### Finding the pressure that gives TaSbS4 (Cm) a chosen volume per atom

Question: at which pressure does the volume per atom of TaSbS4 (Cm) reach 19.9 Å³, within 0.1 Å³? Calculations with LDA in SIESTA answer it. The accessible settings are limited to 0, 1.5, 3 and 4.5 GPa.

The first run, at 0 GPa, gives 20.6 Å³.

The result so far is too high. As pressure lowers the volume per atom, the search moves to 3 GPa, which yields 19.4 Å³.

By a straight line through the last two points, the target lies at about 1.8 GPa. 1.5 GPa is nearest and gives 19.9 Å³.

The target 19.9 Å³ is met within the tolerance, and the search ends.

In order, the runs were as follows.

```
pressure (GPa)  volume per atom (Å³)
0                               20.6
3                               19.4
1.5                             19.9
```